**Finding the biaxial strain in the (001) plane at which SiO2 (Ima2) reaches a target minimum direct gap**

Exercise: at which biaxial strain in the (001) plane does the minimum direct gap of SiO2 (Ima2) reach 6.773 eV, within 0.010 eV? Calculations with WC in SIESTA 5.4.2 answer this. The available settings are limited to -1, 0, +1 and +2 %.

We begin at +1 % and obtain 6.737 eV. One run below the target fixes no direction, so a second is made at 0 %, giving 6.795 eV. Between 0 % and +1 % the result passes 6.773 eV, but no available setting lies within the tolerance. Best: 0 %, giving 6.795 eV. A straight line through the two results gives about +0.4 % for 6.773 eV.